Calculations with PBEsol, run in VASP 6.6.1, are used to locate the biaxial strain in the (010) plane at which the in-plane stress of BaTiO3 (Amm2) comes to 2.58 GPa, with a tolerance of 0.50 GPa. Calculations are available at -1.5, -0.75, +0.75 and +1.5 % and at no other settings.

We begin at -1.5 %, where the calculation yields -5.50 GPa. The value so far is too low. Since more stretching needs more tensile stress, the next setting is -0.75 %, which gives -2.63 GPa. According to a straight line through the two most recent results, the target lies at about +0.61 %. Since the nearest setting available is +0.75 %, the next run is made there and gives 2.40 GPa. That is close enough to the target of 2.58 GPa, so no further run is needed.